Our aim was to find a candidate among 10 iodine-doped crystals that contain tellurium with a substitution energy within 0.040 eV of -0.717 eV. The calculations were done one crystal at a time in the unnamed plane-wave code with r2SCAN. From earlier calculations we already know the distance to the site's neighbours for every candidate. These values are shown here:

```
candidate      crystal structure                            defect  mean distance to neighbours (Å)
HgTe                      P3_221         I-doped, cell of 24 atoms                             2.99
Zn4Cd2Te3S3                   Cm         I-doped, cell of 36 atoms                             2.88
Sb4Te4SeS                     P1         I-doped, cell of 30 atoms                             3.32
CdCu2SnTe2Se2               Fmm2         I-doped, cell of 32 atoms                             2.87
Sb3Te2                      R-3m         I-doped, cell of 65 atoms                             3.43
Y4Te4SeS                    Imm2         I-doped, cell of 30 atoms                             3.31
MnCd3Te4                    Pmm2         I-doped, cell of 32 atoms                             3.05
Hf5Te4                      I4/m         I-doped, cell of 27 atoms                             2.98
Cd7HgTe2Se6                 Amm2         I-doped, cell of 32 atoms                             3.05
Bi3SbTe3Se3                    –  I-doped, sheet, cell of 20 atoms                             3.27
```

Previous results for iodine-doped crystals that contain tellurium suggest that the distance to the site's neighbours and the substitution energy tend to move in opposite directions: a larger distance to the site's neighbours mostly means a lower substitution energy. We let this guide our choice.

First we calculated I-doped Sb4Te4SeS: 0.095 eV. This is too high, so next we tried a crystal with a larger distance to the site's neighbours: I-doped Sb3Te2, whose distance to the site's neighbours is 3.43 Å. It gives -0.700 eV. I-doped Sb3Te2 gives -0.700 eV, which meets the target. Altogether this took two runs.